The maximum zone-centre phonon frequency without LO shift of crystals that contain gallium and a search for a target value

Which of 8 crystals that contain gallium has a maximum zone-centre phonon frequency without LO shift of 625.5 cm⁻¹, within 10.0 cm⁻¹? We calculate the maximum zone-centre phonon frequency without LO shift with PET-MAD-S 1.6 in UPET, one candidate at a time. Here is the bulk modulus of each candidate, as found in earlier calculations.

```
candidate          bulk modulus (GPa)
GaInS3 (R32)                    87.84
AlGaAg2O4 (P-3m1)              156.48
Al2GaAsN2 (I-4m2)              139.03
Ga2In3As2P3 (Cm)                64.44
Al3Ga3As5N (Pm)                 75.51
Ga3SbAsP (Imm2)                 62.01
Ga2SbP (P-4m2)                  60.86
GaIn3N4 (Pm)                   148.94
```

Earlier results give us a rule of thumb for crystals that contain gallium. When the bulk modulus is higher, the maximum zone-centre phonon frequency without LO shift is mostly higher too. This guides which candidate we try.

First up is GaInS3, with a maximum zone-centre phonon frequency without LO shift of 361.0 cm⁻¹. That is too low. So next we pick a crystal with a higher bulk modulus: GaIn3N4, at 148.94 GPa. It gives 622.7 cm⁻¹. So the search ends here, after two runs. This is the crystal we wanted.